Find the pressure at which H3C4S2NO (P-1) has a lattice parameter a of 4.5727 Å, within 0.0200 Å. The runs use r2SCAN+D3(BJ) in the unnamed plane-wave code. Runs are possible only at 0, 2, 4 and 6 GPa.

A first run at 0 GPa yields 4.7519 Å. Because pressure usually shortens the lattice parameters, a result that is too high calls for 2 GPa next. It gives 4.5813 Å. This matches 4.5727 Å within the tolerance, which ends the search.